Calculations with PBE in GPAW 26.7.0 with local orbitals, performed for one candidate at a time, were used to find which of 13 films that contain fluorine has an electron affinity of 1.4 eV, within 0.1 eV. For each candidate, the table below lists the band gap from earlier calculations.

```
candidate,crystal structure,film,band gap (eV)
Pb2ClOF(110),Cmme,5.3 Å,3.010
K2SiBrF5(110),–,"12 Å, Br at the surface",1.447
MgZnF4(100),Cmmm,10.1 Å,4.004
CaF2(111),–,"13 Å, F at the surface",6.626
K2SiF6(110),–,"12 Å, F at the surface",6.446
Ca2HF3(111),–,"13 Å, H at the surface",4.659
Ca2ClF3(111),–,"13 Å, Cl at the surface",5.452
K3Ag2F5(001),–,"14 Å, Ag at the surface",1.640
NaInF4(11-20),R-3m,7.8 Å,3.989
KF(001),–,"14 Å, K at the surface",4.914
K2SiHF5(110),–,"12 Å, H at the surface",4.632
CdF2(111),fluorite,15.8 Å,2.979
Ca2BrF3(111),–,"13 Å, Br at the surface",4.263
```

The choice of the next candidate was based on earlier results for films that contain fluorine, in which a larger band gap mostly accompanies a smaller electron affinity.

With Ca2ClF3(111) as the first candidate, the electron affinity is 3.2 eV.

With the value above the target, we turned to CaF2(111), whose band gap is larger at 6.626 eV, giving 1.4 eV.

No other candidates were needed, because this crystal meets the target of 1.4 eV within the tolerance.